A numerical search through crystals of space group P3m1 that contain selenium for a wanted minimum direct gap

The question is which of 11 crystals of space group P3m1 that contain selenium has a minimum direct gap of 1.11 eV, within 0.05 eV. I calculate the minimum direct gap for one candidate at a time with GLLB-SC in GPAW. For the structures, I used those obtained earlier by relaxation with rev-vdW-DF2. The table lists the known mean atomic mass of each candidate.

| candidate | mean atomic mass (u) |
|---|---|
| GaIn3Se4 | 91.26 |
| WMoSe3S | 91.46 |
| PbAs2Se5C | 84.88 |
| Sn2SeS3 | 68.76 |
| PtSn2SeS5 | 74.64 |
| WMo3Te3Se5 | 104.11 |
| ZrSeS | 67.42 |
| Mo2TeSeS2 | 77.10 |
| MoTeSe | 100.84 |
| WMo3Te5Se3 | 112.22 |
| GeBi3SbSe7 | 114.51 |

For crystals of space group P3m1 that contain selenium, earlier results show the mean atomic mass and the minimum direct gap mostly moving in opposite directions: a higher mean atomic mass, a smaller minimum direct gap. I choose the candidates with this in mind.

Run 1: WMo3Te3Se5, with a minimum direct gap of 0.76 eV. The last value is too low. I continue with WMoSe3S, whose mean atomic mass of 91.46 u is lower, and get 1.23 eV. With the result above the target, I go to a higher mean atomic mass and calculate MoTeSe (100.84 u). It gives 0.77 eV. Search closed without a match. From the results so far and the rule that guided the search, the wanted crystal should have a mean atomic mass between 91.46 u and 100.84 u, but none of the untried candidates falls in that range. The closest result was that of WMoSe3S, at 1.23 eV.